We sought the share of Ta replaced by V at which the mean nearest-neighbour distance of TaNbC2 (C2/m) reached 2.185 Å to within 0.009 Å, using PET-OMAD-S calculations in UPET 0.3.1. The available runs covered 0, 33.3, 66.7 and 100 % and no other settings.

We started at 100 %, which gave 2.106 Å. Because the first run, at an extreme setting, already gave a value that was too low, the search could only move in one direction. 66.7 % came next and gave 2.125 Å. The direction was right but the step too small, so we tried 33.3 %. This gave 2.164 Å. From a straight line through the last two points, the target lay at about 15 %. The run at 0 %, the nearest setting, gave 2.209 Å. No available setting reached the target of 2.185 Å within the tolerance. It lay between the results for the neighbouring settings 0 % and 33.3 %, of which 33.3 % was closer at 2.164 Å. Drawing a straight line between the two gave about 18 %.